To identify the strain along [1-100] under uniaxial stress giving a phonon-limited hole mobility at 300 K along the stress of 1240.16 cm²/(V s) (tolerance 30.00 cm²/(V s)) for WS2 (P6_3/mmc), we performed r2SCAN+D3(BJ) calculations in VASP at several settings. For the mobility, the bands were fitted to HSE06 in VASP, and the electron–phonon couplings come from a GGA in Quantum ESPRESSO. Runs are available at -1, 0, +1 and +2 % and at no other settings.

Starting at 0 %, we obtain 1002.25 cm²/(V s).
The result is under the target. A second calculation at -1 %, performed to find out which direction to follow, gives 879.09 cm²/(V s).
The last two values, joined by a straight line, point to about +1.9 %. Since +2 % is the closest available setting, it was used next and gives 1441.05 cm²/(V s).
A straight line through the last two runs reaches the target at about +0.9 %. The nearest available setting is +1 %, which gives 1251.91 cm²/(V s).
With the target of 1240.16 cm²/(V s) now matched within the tolerance, the search ends after four runs.

For completeness, the calculations are collected in the following table in chronological order.

| strain (%) | phonon-limited hole mobility at 300 K along the stress (cm²/(V s)) |
|---|---|
| 0 | 1002.25 |
| -1 | 879.09 |
| 2 | 1441.05 |
| 1 | 1251.91 |